Locating a wanted refractive index among crystals of space group C2/c that contain oxygen

This section searches 10 crystals of space group C2/c that contain oxygen for one whose refractive index is 2.328, within 0.030. Each candidate is calculated in turn with PBEsol in VASP.

Earlier calculations provide the band gap for every candidate, as listed in the table.

| candidate | band gap (eV) |
|---|---|
| SbO2 | 2.20 |
| Al2O3 | 4.58 |
| BiO2 | 1.12 |
| NaMgBO3 | 3.67 |
| RbTiAgO3 | 1.79 |
| AsO2 | 2.05 |
| CdSi2SnO6 | 2.99 |
| Li2TiO3 | 2.46 |
| LiNbO3 | 3.63 |
| BiSbO4 | 2.70 |

Since earlier results for crystals of space group C2/c that contain oxygen show that those with a larger band gap mostly have a lower refractive index, the band gap of each candidate offered a guide to where its refractive index would lie.

The first candidate is LiNbO3, and its refractive index comes out as 2.077. The result is too low. Turning to a smaller band gap, the next candidate is CdSi2SnO6 (2.99 eV), which gives 1.997. Against the rule of thumb, CdSi2SnO6 took the result further from the target. The band gap is therefore not all that matters, and the search proceeds. With the value too low, a candidate with a smaller band gap follows. AsO2, whose band gap is 2.05 eV, gives 2.400. A straight line through the last two results puts the target at a band gap of about 2.22 eV. Of the candidates left, SbO2 comes nearest (2.20 eV), and it gives 2.330. This is the crystal sought, since its result meets the target of 2.328.